# Matching a set density within a group of crystals that contain germanium

Search over 14 crystals that contain germanium for a density of 8.506 g/cm³ within 0.300 g/cm³. Method: LDA in VASP 6.6.1, one candidate per run. The mean atomic mass, already known, is listed for each candidate:

```
candidate   structure  mean atomic mass (u)
SiGe            P-6m2                 50.36
Nb2VSi5Ge        I4mm                 49.98
CaBe2Ge2       P4/nmm                 40.67
PdPt3Si3Ge         Pm                106.07
Ga2Ge2O5        P-3m1                 40.52
RuGe        CsCl type                 86.85
TiGe         P6_3/mmc                 60.25
TaNiSi2Ge2       F222                 73.51
MgSi2GeN4         I-4                 26.14
HfSiGeSnO8        P-1                 43.83
GeSnO2           P4mm                 55.83
Mg4SiGe3N8         P1                 28.45
MgGeSb2           R3m                 85.11
SiGeSnO6           P2                 35.05
```

Guide: for crystals that contain germanium, earlier results show a higher density mostly where the mean atomic mass is higher.

1. The first run, for TiGe, gives 4.939 g/cm³.
2. The result is too low. RuGe, with the higher mean atomic mass of 86.85 u, follows and gives 10.865 g/cm³.
3. A straight line through the last two results puts the target at a mean atomic mass of about 76.26 u. Nearest among those left is TaNiSi2Ge2 (73.51 u), which gives 8.558 g/cm³.

The result meets 8.506 g/cm³ within the tolerance, and this crystal is the one looked for.